Which of 14 crystals that contain magnesium has a density of 3.7 g/cm³, within 0.1 g/cm³? The density is calculated with PBE in VASP 6.6.1, one candidate at a time.

The table lists the mean atomic mass of each candidate, which is already known.

| candidate | mean atomic mass (u) |
|---|---|
| MgTi2N3 (P-3m1) | 27 |
| MgZrH4 (R3m) | 20 |
| MgC2 (fluorite) | 16 |
| Mg3Hf (Cu3Au type) | 63 |
| Mg4Se (P6/mmm) | 35 |
| Mg2O (P4_2/mnm) | 22 |
| MgZn2O3 (C2/m) | 34 |
| MgO (I4mm) | 20 |
| Mg13Cu3 (Cm) | 32 |
| Mg2CdSe3 (P-3m1) | 66 |
| Mg2Be (P6/mmm) | 19 |
| Mg3SeO (Pm-3m) | 34 |
| Mg2CdS3 (P-1) | 43 |
| Mg2Be (rutile) | 19 |

Guiding the choice here is a trend from earlier results for crystals that contain magnesium, in which a higher mean atomic mass mostly comes with a higher density.

1. Starting with MgC2, the density comes out as 2.4 g/cm³.
2. Too low. Next comes Mg13Cu3, whose mean atomic mass is higher at 32 u, and it gives 2.6 g/cm³.
3. Since the result is too low, Mg2CdS3 is chosen for its higher mean atomic mass (43 u). It gives 3.8 g/cm³.

This matches the target of 3.7 g/cm³ within the tolerance, and after three runs the crystal sought has been found.